**Which number of layers brings SnSeS (P3m1) to the wanted minimum direct gap?**

This report tracks a search: we vary the number of layers for SnSeS (P3m1) until its minimum direct gap reaches 1.108 eV within 0.030 eV, calculating with r2SCAN+D3(BJ) in VASP. These calculations start from structures that we relax beforehand with PBE+D3(BJ). We restrict the search to 1, 2, 3 and 4 layers, since the setup allows runs at these settings only.

The first run, at 2 layers, gives 1.490 eV. Since the value is too high and one point gives no direction, we make a second run at 1 layer. It yields 1.683 eV. That step moves away from the target. We therefore try 4 layers, on the other side, and get 1.128 eV. This is within the tolerance, so the search ends.

The next table summarizes all runs described above, in the order in which we carried them out.

\begin{tabular}{lr}
\hline
layers & minimum direct gap (eV) \\
\hline
2 & 1.490 \\
1 & 1.683 \\
4 & 1.128 \\
\hline
\end{tabular}